### On the pressure required for a prescribed change in volume per atom of NaYAg5Ir5 (Cmm2)

At which pressure does the change in volume per atom of NaYAg5Ir5 (Cmm2) come to -2.335 %, within 0.300 %? This is determined from PBEsol calculations carried out in the unnamed plane-wave code. Runs can be performed at 3, 6, 9 and 12 GPa and at no other settings.

The initial run is made at 6 GPa and yields -4.158 %. As the result is too low and its dependence on the setting is not yet known, a second run follows at 3 GPa, which yields -2.263 %. With this result inside the tolerance, the search ends.